At which biaxial strain in the (0001) plane does the density of NbVN2 (P3m1) reach 7.192 g/cm³, within 0.010 g/cm³? PBE calculations in Quantum ESPRESSO are used to find out. Calculations are available only at -1, -0.5, 0, +0.5 and +1 %.

The first run, at 0 %, gives 7.247 g/cm³.

Because stretching a crystal usually lowers its density, a value that is too high points to +0.5 % as the next setting. That run gives 7.190 g/cm³. This meets the target within the tolerance, which ends the search.